**Setting the strain normal to the plane of GaInO3 (C2/m) by varying the biaxial strain in the (001) plane**

The strain normal to the plane of GaInO3 (C2/m) depends on the biaxial strain in the (001) plane. Runs with PET-OMAD-S in UPET are used to find where it comes to 0.61 %, within 0.10 %. Runs can only be done at -1.6, -0.8, +0.8 and +1.6 %. Nothing in between is available.

Starting at +0.8 %, the calculation returns -0.63 %. The value so far is too low. Since a crystal that is stretched in a plane usually gets thinner across it, the next run moves to -1.6 %, which gives 1.15 %. Joining the last two results by a straight line gives about -0.87 % for the target. At -0.8 %, the nearest setting, the result is 0.54 %. That is close enough to the target of 0.61 %, so the search stops here after three runs.